The question addressed is at which share of Si replaced by Pb the lattice parameter c of Si3GeSn2 (P3m1) comes to 10.121 Å, within 0.070 Å. It is answered with PBEsol calculations in VASP 6.6.1. Runs are restricted to 0, 33.3, 66.7 and 100 %.

The initial calculation is performed at 33.3 % and yields 10.587 Å. The value lies above the target. To establish the direction, a further run is made at 0 %, which gives 10.133 Å. The target of 10.121 Å is thereby met within the tolerance. No further runs are needed.